The task is to find which of 12 films with (100) faces comes to a surface energy of 1.009 J/m², allowing 0.090 J/m². The candidates are calculated with PET-OMAD-S+D3(BJ) in UPET, one at a time. For each candidate, the mean nearest-neighbour distance has been calculated before, and the values are given in the table below.

```
candidate	crystal structure	film	mean nearest-neighbour distance (Å)
GaAlSb2(100)	P-4m2	19.6 Å	2.62
ZnCdHgTe3(100)	Imm2	9.0 Å	2.67
Ru2SiGe(100)	P2_1	9.5 Å	2.43
GaAlN2(100)	Pmn2_1	4.8 Å	1.84
Mg2Sn3O8(100)	C2/m	4.9 Å	1.97
Al3Sb2P(100)	Imm2	8.4 Å	2.44
Al3In2As5(100)	Imm2	4.1 Å	2.45
Zn3Se2S(100)	Cmc2_1	17.6 Å	2.33
AlB2N3(100)	Imm2	6.8 Å	1.57
Sc5AlN6(100)	C2/m	9.4 Å	2.06
InAlN2(100)	Pna2_1	8.6 Å	1.89
Al3Ga2As3P2(100)	Imm2	4.0 Å	2.34
```

Earlier results for films with (100) faces show that those with a larger mean nearest-neighbour distance mostly have a lower value of the surface energy. This was used to guide the choice of candidates. The first candidate is Ru2SiGe(100), and its surface energy comes out as 2.849 J/m². The value is too high. The next choice is therefore ZnCdHgTe3(100), which has a larger mean nearest-neighbour distance of 2.67 Å, and its result is 0.460 J/m². The last two results give a straight line. The target lies at a mean nearest-neighbour distance of about 2.61 Å. Of the candidates left, GaAlSb2(100) is closest (2.62 Å). It gives 0.826 J/m². The value is too low. The next choice is therefore Al3In2As5(100), which has a smaller mean nearest-neighbour distance of 2.45 Å, and its result is 0.822 J/m². Here the rule of thumb fails, because the result for Al3In2As5(100) moved away from the target. The mean nearest-neighbour distance alone does not decide the outcome, so the search continues. Since the result is below the target, a crystal with a smaller mean nearest-neighbour distance is chosen next. This is Al3Sb2P(100), whose mean nearest-neighbour distance is 2.44 Å, and it gives 0.922 J/m². The result is within the tolerance, which means this crystal is the answer, found after five runs.